The Fermi velocity of WMoN2 (Pmm2) should come to 5.519 ×10⁵ m/s, within 0.004 ×10⁵ m/s. The strain along [100] under uniaxial stress that achieves this is sought with LAK in VASP. Before these calculations, all structures had been relaxed with r2SCAN. At -1.5, -0.75, 0, +0.75 and +1.5 % a run is possible, and at no other setting.

Starting at 0 % yields 5.539 ×10⁵ m/s.

The value exceeds the target. To find the direction, a second run is made at -1.5 %. Result: 5.604 ×10⁵ m/s.

A straight line through the last two runs reaches the target near +0.46 %. The nearest available setting is +0.75 %, which gives 5.528 ×10⁵ m/s.

Right direction, too short a step. Moving on to +1.5 % gives 5.519 ×10⁵ m/s.

Close enough to 5.519 ×10⁵ m/s. The search stops after four runs.